# Finding the biaxial strain in the (001) plane that gives CeO2 (fluorite) a wanted density

Using r2SCAN in GPAW, the density of CeO2 (fluorite) is calculated at several values of the biaxial strain in the (001) plane until it comes to 7.06 g/cm³, within 0.02 g/cm³. The available settings are 0, +0.75, +1.5 and +2.25 %. Runs at other values are not possible.

A first calculation at +0.75 % gives 7.01 g/cm³.

So far the result is too low. From physics we know that stretching a crystal usually lowers its density. Following that, the next run is at 0 %, which gives 7.09 g/cm³. Since 0 % and +0.75 % are adjacent settings and the target 7.06 g/cm³ lies between their results, the search cannot go further. Neither result is within the tolerance. The closer is 0 %, giving 7.09 g/cm³. A linear estimate between the two places the target at roughly +0.28 %.